Tuning the pressure of SiC (wurtzite) by biaxial strain in the plane normal to [001]

We search for the biaxial strain in the plane normal to [001] that brings the pressure of SiC (wurtzite) to 4.8 GPa. The tolerance is 0.5 GPa. All runs use PBE in the unnamed code. The runs are limited to -3, -2.4, -1.8, -1.2 and -0.6 %.

The search begins with a run at -3 %, which gives 13.2 GPa. So far the result is too high. Since stretching a crystal lowers the pressure in it, the next run uses -1.8 %. The result is 7.6 GPa. A straight line through the two latest points suggests -1.20 %. Running at -1.2 %, as close as the settings allow, gives 4.9 GPa. This is within the tolerance of the target, 4.8 GPa. The search ends here, after three runs.